Using UPET with PET-OMAD-S, we search for the biaxial strain in the (0001) plane at which the strain normal to the plane of Ga2O3 (R-3c) equals -0.776 %, allowing 0.080 %. Runs can be performed at -1, -0.5, +0.5 and +1 %, but not at any intermediate setting.

The first calculation, at +0.5 %, yields -0.389 %.

So far the value is too high. We know that a crystal that is stretched in a plane usually gets thinner across it, so the search continues with +1 % and obtains -0.772 %.

This lies within the tolerance, which completes the search.